### The volume per atom of crystals of space group C2: a search for a set value

The task is to find a crystal with a volume per atom of 11.16 Å³, within 0.20 Å³. There are 11 crystals of space group C2 to choose from. We calculate them one by one with PBE in CP2K. Each candidate's mean atomic mass is known in advance. It is listed below.

```
candidate	mean atomic mass (u)
ScTaGe2Pb2	131
HfWSi2Ge2	94
LiNb2AgN3F3	40
ZrWSi2Ge2	79
MgSi2SnO7	28
Al8Cu3Ru	42
TaNbAg2O6	59
Sc2B2S5O	29
W2MoSiGe5	95
YAlSi2O7	26
TiWSi2Ge2	72
```

For crystals of space group C2, earlier results link mean atomic mass and volume per atom. Where the mean atomic mass is higher, the volume per atom is mostly larger too. This helps us pick candidates.

The search begins with ScTaGe2Pb2, which gives 21.58 Å³. Too high. We need a lower mean atomic mass, so we take YAlSi2O7 (26 u). It gives 11.22 Å³. It is within the tolerance, so the search ends with this crystal.